The question here is the strain along [010] under uniaxial stress at which the uniaxial stress of Sn3Te2Se (C2/m) comes to -0.63 GPa, within 0.06 GPa. It is answered by calculations with PET-MAD-S 1.6 in UPET 0.3.1. Calculations can be done at -1.6, -0.8, +0.8 and +1.6 % and at no other setting.

A first calculation at +0.8 % yields 0.33 GPa. It is known that more stretching needs more tensile stress. With the current value too high, the search continues at -1.6 %, which yields -0.60 GPa. That meets the target: at -1.6 % the value is -0.60 GPa, after two runs.